This section searches for the pressure that brings the volume per atom of InS (I4/mmm) to 21.890 Å³, within 0.020 Å³. All runs use HSE06 in VASP. For this question, the available settings are 0, 0.5, 1 and 1.5 GPa, and we cannot compute any values in between.

The search starts at 1.5 GPa, where the result is 21.752 Å³.

The current value is too low, and pressure lowers the volume per atom. The next setting is therefore 0.5 GPa. It returns 22.060 Å³.

A linear estimate from the last two points puts the target at about 1.05 GPa. The closest setting available is 1 GPa, and it yields 21.900 Å³.

This meets the target of 21.890 Å³ within the tolerance, and the search finishes after three runs.

To keep track of the steps, the table below sets out every run in the order in which it happens.

| pressure (GPa) | volume per atom (Å³) |
|---|---|
| 1.5 | 21.752 |
| 0.5 | 22.060 |
| 1 | 21.900 |